Using GPAW 26.7.0 with revPBE, the workflow calculates the bulk modulus of 12 crystals of two elements one by one until it finds a value of 56.98 GPa, within 3.00 GPa. The table below lists the mean nearest-neighbour distance of each candidate, as known from earlier calculations.

| candidate | structure | mean nearest-neighbour distance (Å) |
|---|---|---|
| SiGe | wurtzite | 2.44 |
| InAs | zinc blende | 2.70 |
| MgO | wurtzite | 2.01 |
| MgTe | wurtzite | 2.84 |
| PbTe | rock salt | 3.31 |
| SiGe | zinc blende | 2.44 |
| PbS | rock salt | 3.03 |
| TiCo | CsCl type | 2.60 |
| GaAs | zinc blende | 2.51 |
| Mg2Pt | antifluorite | 2.74 |
| ScBi | rock salt | 3.04 |
| Si5Ge3 | P-43m | 2.41 |

In earlier results for crystals of two elements, crystals whose mean nearest-neighbour distance is larger mostly have a bulk modulus that is lower, which serves as a guide for the selection. The first calculation, for SiGe (zinc blende), yields 71.90 GPa. Since the result lies above the target, a crystal with a larger mean nearest-neighbour distance is taken next: TiCo, at 2.60 Å, which gives 157.44 GPa. For TiCo the value moved away from the target, which the rule of thumb did not predict. The mean nearest-neighbour distance therefore does not decide the outcome alone, and the search continues. With the last result too high, PbTe is chosen next for its larger mean nearest-neighbour distance of 3.31 Å. Its calculation gives 35.43 GPa. A straight line through the last two results puts the target at a mean nearest-neighbour distance of about 3.18 Å. Of the remaining candidates, ScBi comes closest with 3.04 Å, and it gives 55.70 GPa. This crystal is therefore the one the search was looking for, and the search ends after four runs.